**Finding the strain along [110] under uniaxial stress that gives SrSnO3 (I4/mcm) the wanted minimum direct gap**

This part looks for the strain along [110] under uniaxial stress that gives SrSnO3 (I4/mcm) a minimum direct gap of 1.77 eV, within 0.01 eV. All runs use vdW-DF2 in SIESTA 5.4.2. We took structures that had already been relaxed with HSE06. The settings we can compute are limited to -3.6, -2.4, -1.2 and 0 %.

We start at -3.6 %, which gives 2.00 eV. A first run at the outermost setting gave a value that was too high. The only way to go from there is toward the other end, so we tried -1.2 % next and got 1.85 eV. A linear estimate based on the last two runs gives about +0.1 %. The closest available choice is 0 %, which yields 1.78 eV. This meets the target of 1.77 eV within the tolerance, so no further runs are needed.